# Which of the crystals that contain arsenic has the wanted minimum direct gap

The task is to find, among 8 crystals that contain arsenic, a crystal whose minimum direct gap is 1.73 eV to within 0.05 eV. The minimum direct gap is computed with r2SCAN in VASP, one crystal after another. Keep in mind that the geometries come from a PBEsol relaxation carried out beforehand. As a guide we use the mean atomic mass, known for all candidates and listed below.

| candidate | structure | mean atomic mass (u) |
|---|---|---|
| MgAs2O6 | P4_2/mnm | 30.02 |
| CaLa3As3S | P-6m2 | 89.20 |
| Ga2InAs3 | C222_1 | 79.84 |
| AlGa4AsP4 | R3m | 50.47 |
| PbSbAsO6 | P312 | 55.54 |
| AlGaIn2As4 | R3m | 78.25 |
| Al3Sb2As | P3m1 | 66.56 |
| Ga3AsP2 | P3m1 | 57.67 |

Among crystals that contain arsenic, a higher mean atomic mass has so far mostly gone with a smaller minimum direct gap. This guides the choice of the next candidate.

Starting with Ga2InAs3, we find a minimum direct gap of 0.57 eV.

The result is below target, so AlGa4AsP4, with a lower mean atomic mass of 50.47 u, is next. It gives 1.76 eV.

That makes it the crystal we set out to find.